# Adjusting the pressure to set the mean nearest-neighbour distance of Zn2Sn3O8 (C2/m)

To determine at which pressure the mean nearest-neighbour distance of Zn2Sn3O8 (C2/m) comes to 2.010 Å (within 0.001 Å), we performed a series of PBEsol calculations with VASP. Runs can be carried out only at 0, 1.5, 3 and 4.5 GPa, with no intermediate settings.

We began at 0 GPa, which yields 2.031 Å. So far the value is too high. It is known that pressure usually brings the atoms closer together, and the search therefore continues with 3 GPa, for which we obtain 2.017 Å. A straight line through the last two runs reaches the target at about 4.5 GPa. The nearest available setting is 4.5 GPa, which gives 2.011 Å. With this result inside the tolerance, the search stops, having taken three runs in total.